The question was at which number of layers LiHO (P4/nmm) would have a minimum direct gap of 4.64 eV, to within 0.01 eV. Calculations with r2SCAN+D3(BJ) in VASP were used to answer it. For this question, the available settings were 1, 2, 3 and 5 layers, and each run used one of these values.

A first run was made at 5 layers. It gave 4.59 eV.

Since the first run had been at the end of the available settings and its value was too low, the remaining candidates all lay on one side. Running 2 layers next gave 4.65 eV.

The run at 2 layers gave 4.65 eV, which met the target of 4.64 eV. In total, two runs were needed.